**Picking one of the crystals that contain phosphorus by its elastic constant C11**

Goal: find, among 10 crystals that contain phosphorus, one with an elastic constant C11 of 125 GPa (±1 GPa). Each candidate is calculated in turn with GFN1-xTB in tblite. Previous calculations provide the mean nearest-neighbour distance for each candidate, listed below.

```
candidate           mean nearest-neighbour distance (Å)
AlGa7As6P2 (R3)                                   2.423
GaIn2AsP2 (I-4m2)                                 2.510
Ga4SbAs2P (P-42m)                                 2.496
Ga2In5As3P4 (R3m)                                 2.522
Al4AsP3 (P-43m)                                   2.398
Al5AsP4 (I-4m2)                                   2.399
B4As2PN (P-42m)                                   1.828
AlGa2In2P5 (I-4m2)                                2.467
Al4SbAsP2 (I-42m)                                 2.404
Al3As2P (P6_3mc)                                  2.394
```

Earlier results for crystals that contain phosphorus show that a larger mean nearest-neighbour distance mostly goes with a lower elastic constant C11, which guides the choice here.

First candidate B4As2PN, result 352 GPa. Too high. A larger mean nearest-neighbour distance should help, so Al5AsP4 (2.399 Å) comes next and yields 125 GPa. This crystal fits, so the search stops.